**A search over phosphorus-doped crystals that contain selenium for a chosen value of maximum gap near the Fermi level**

To find a maximum gap near the Fermi level of 0.9 eV, within 0.1 eV, among 13 phosphorus-doped crystals that contain selenium, we calculate the maximum gap near the Fermi level of single candidates in turn, with PBEsol in the unnamed plane-wave code.

The change in volume per atom of each candidate is known from earlier calculations and is listed below.

| candidate | crystal structure | defect | change in volume (%) |
|---|---|---|---|
| Sb4SeS5 | P2_1/m | P-doped, cell of 40 atoms | -0.9 |
| GaAgSe2 | I-42d | P-doped, cell of 32 atoms | -1.0 |
| Zn2TeSe | P2 | P-doped, cell of 24 atoms | -1.3 |
| Ag3SeNO3 | R3c | P-doped, cell of 32 atoms | -2.5 |
| Mg2Zn2HgSe5 | I-4m2 | P-doped, cell of 50 atoms | -0.3 |
| Cd4TeSe2S | Pm | P-doped, cell of 32 atoms | -2.2 |
| Ga2TeSe2 | I4_1md | P-doped, cell of 30 atoms | -1.1 |
| IrSnSe | P2_1/c | P-doped, cell of 36 atoms | -1.2 |
| Mg6Se5S | C2/m | P-doped, cell of 48 atoms | 0.3 |
| MgBe4Se4S | Imm2 | P-doped, cell of 50 atoms | 0.2 |
| Cd3SeS2 | Cm | P-doped, cell of 36 atoms | -0.8 |
| NaSbSe2 | R-3m | P-doped, cell of 64 atoms | -0.5 |
| Zn5TeSe2S2 | Imm2 | P-doped, cell of 30 atoms | -0.9 |

A useful guide comes from earlier results for phosphorus-doped crystals that contain selenium. Those with a larger change in volume per atom mostly have a larger maximum gap near the Fermi level, so we pick candidates with this in mind.

Starting with P-doped Zn2TeSe, we obtain 0.4 eV. This is too low, so we turn to a crystal with a larger change in volume per atom: P-doped NaSbSe2, whose change in volume per atom is -0.5 %. It gives 0.6 eV. We fall short of the target, so the next candidate is P-doped Mg2Zn2HgSe5, with a larger change in volume per atom of -0.3 %. Its result is 0.9 eV. The search is finished, since this crystal comes close enough to 0.9 eV. It took three runs.